This section describes a search for the shear strain between [001] and [100] that brings the mean nearest-neighbour distance of Si2GeSnO8 (Immm) to 1.8162 Å, with a tolerance of 0.0006 Å. All runs use PBEsol in ABINIT. Runs are possible at the following settings only: 0, +1.5, +3 and +4.5 %.

At +4.5 %, a value of 1.8128 Å is obtained in the first run. The first run was made at the extreme setting of the range, and the value obtained there was too low. Only settings on one side remain, so +1.5 % is run next. It gives 1.8202 Å. From a linear estimate based on the last two results, the target is expected near +3.1 %. The closest setting that can be used is +3 %, where 1.8165 Å is obtained. The target is thereby met within the tolerance, so no further runs are made.